At which share of Zn replaced by Mg does the density of ZnSiN2 (Pna2_1) come to 3.1 g/cm³, give or take 0.1 g/cm³? We answer this with PBE runs in VASP 6.6.1. The available settings are limited to 0, 25, 50, 75 and 100 %, and the answer must be sought among these.

Run 1 at 75 % gives 3.5 g/cm³.

That is too high, and one run doesn't show which way to go, so we tried 100 % next. It gives 3.1 g/cm³. That is within the tolerance, so the search stops here after two runs.